I searched for the share of Mn replaced by Hf that gives Mn3As2 (C2/m) a mean nearest-neighbour distance of 2.68 Å, accepting a deviation of 0.01 Å. All runs used PBEsol with the unnamed code. Calculations can only be run at the following settings: 0, 16.7, 66.7, 83.3 and 100 %.

At 16.7 %, the calculation gives 2.44 Å. This falls short of the target. To find out which direction raises it, a second run at 66.7 % was made, giving 2.55 Å. That moved toward the target without reaching it. Continuing in the same direction to 100 % gave 2.68 Å. The result is within the tolerance, which ends the search after three runs.